Pressure as a means of fixing the mean nearest-neighbour distance of ZnPb2F6 (I4/mmm)

For ZnPb2F6 (I4/mmm), the pressure is sought that gives a mean nearest-neighbour distance of 2.208 Å, with a tolerance of 0.002 Å. All runs use rVV10 in the unnamed code. Only the settings 0, 2.5, 5 and 7.5 GPa are available for the calculations.

At 0 GPa the first result is 2.239 Å.

The current result is too high. It is known that pressure usually brings the atoms closer together, so the search moves to 5 GPa, where the value is 2.209 Å.

The result agrees with the target of 2.208 Å to within the tolerance, so the search is complete after two runs.